Calculations with PBE+D4 in CP2K 2026.2 determine the density of 10 crystals of space group P6_3/mmc, one at a time, until one comes to 16.18 g/cm³, within 0.40 g/cm³.

The candidates and their known mean atomic masses are:

| candidate | mean atomic mass (u) |
|---|---|
| Li2AuP | 60 |
| AlAu2 | 140 |
| CdCu2 | 80 |
| CdTe | 120 |
| LiGaO2 | 27 |
| KZnP | 45 |
| Ba3BiN | 127 |
| GaCuO2 | 41 |
| CuAu2 | 152 |
| GaS | 51 |

For crystals of space group P6_3/mmc, earlier results link the mean atomic mass to the density: where the mean atomic mass is higher, the density is mostly higher. The choice of candidates follows this.

GaCuO2 comes first and gives a density of 6.13 g/cm³.

This is too low, so a crystal with a higher mean atomic mass is next: CuAu2, at 152 u. It gives 16.22 g/cm³.

This is the crystal that was looked for, and the search ends.